This section searches 10 crystals that contain bismuth for one with a minimum direct gap of 2.70 eV within 0.09 eV. Each candidate's minimum direct gap is calculated in turn with PBE, using GPAW 26.7.0.

The candidates and their formation energy, as obtained in earlier calculations, are tabulated below.

```
candidate   structure  formation energy (eV/atom)
NaZr2BiO6        Amm2                      -2.580
NbSi2BiO8       I-4m2                      -2.238
NbBiO4          P-4m2                      -1.859
TaBiO4          P-4m2                      -1.934
La2InBiO6       P-6m2                      -2.378
CaMg2BiAs        P3m1                      -0.716
Cs3BiSbCl9       P3m1                      -1.517
AlBiO3           R-3c                      -2.004
AgBiAsI          P3m1                      -0.139
NaBiS2       I4_1/amd                      -0.736
```

Earlier results for crystals that contain bismuth show that those with a higher formation energy mostly have a smaller minimum direct gap, and this guides the choice of candidates. A first calculation, for NaZr2BiO6, returns 3.81 eV. Since the result is above the target, NbBiO4 is chosen next for its higher formation energy of -1.859 eV/atom. Its result is 0.96 eV. A straight line through the two most recent results gives an estimated formation energy of -2.299 eV/atom for the target. NbSi2BiO8, whose formation energy of -2.238 eV/atom is the nearest available, gives 1.02 eV. Since the result is below the target, La2InBiO6 is chosen next for its lower formation energy of -2.378 eV/atom. Its result is 2.65 eV. With this the search is complete after four runs: this is the crystal required.